Among 12 crystals that contain sulfur, which one has a band gap of 3.45 eV, to within 0.20 eV? Candidates are calculated one after the other with evGW0@r2SCAN in VASP 6.6.1. The geometries were taken from an earlier relaxation carried out with PBEsol.

Each candidate is listed below together with its mean atomic mass, which is already known.

\begin{tabular}{lr}
\hline
candidate & mean atomic mass (u) \\
\hline
AgHS (Pmc2\_1) & 47 \\
HgSnS2 (P3m1) & 96 \\
Ca2MgS3 (Immm) & 33 \\
Cd4Te2SeS (Cm) & 102 \\
KHS (Pmc2\_1) & 24 \\
K3NaH4S4 (P1) & 23 \\
Zn4Te2SeS (Cm) & 78 \\
Ca2Ti2S3O3 (Fmm2) & 32 \\
ZnHgSeS (P3m1) & 94 \\
NaHS (Pmc2\_1) & 19 \\
SrMnSO6 (P312) & 30 \\
KNa3H4S4 (P1) & 20 \\
\hline
\end{tabular}

Earlier results for crystals that contain sulfur show that those with a higher mean atomic mass mostly have a smaller band gap. This relation is used to guide the choice of candidates. The first candidate is KNa3H4S4, whose band gap comes out as 5.97 eV. As the result is too high, a candidate with a higher mean atomic mass is taken next. For AgHS (47 u), the calculation gives 2.23 eV. From the last two results, a linear estimate indicates a mean atomic mass of approximately 38 u. The next candidate is therefore Ca2MgS3 (33 u), with the result 4.73 eV. No candidate remains to be evaluated within the expected interval. The results obtained and the selection rule place the mean atomic mass of the wanted crystal between 33 u and 47 u, and no untried candidate lies there. The nearest value found was 2.23 eV, for AgHS.